Here we search for the strain along [001] under uniaxial stress that gives SnSiO4 (I4_1md) a band gap of 2.146 eV, to within 0.009 eV. The calculations are done with PBE, using GPAW. It helps to know from the start that runs are possible only at -0.5, 0, +0.5 and +1 % and at no setting in between.

As a starting point we choose -0.5 %, and the calculation gives 2.211 eV. A value that is too high at an extreme setting narrows the search a good deal: only the settings on one side are left. Following this, we move on to +0.5 %. The calculation gives 2.093 eV. A straight line through the last two runs reaches the target at about +0.05 %. The nearest setting available is 0 %, and it gives 2.152 eV. We have reached 2.146 eV within the tolerance, and the search ends here.